The question is which biaxial strain in the (001) plane brings the maximum zone-centre phonon frequency without LO shift of LaAs (rock salt) to 156 cm⁻¹, within 2 cm⁻¹. Runs with MACE-MPA-0 in MACE 0.3.16 are used to find it. Each calculation must use one of the settings -3, -2, -1 and 0 %. Settings outside this list are not available.

The search begins at −1 %, which gives 132 cm⁻¹.
The value falls short of the target. A second setting, −3 %, is tried to see how the result responds. It gives 157 cm⁻¹.
The result meets the target of 156 cm⁻¹ within the tolerance. No further run is needed, and the search ends after two runs.
The setting for exactly 156 cm⁻¹, interpolated between the runs, is about −2.92 %.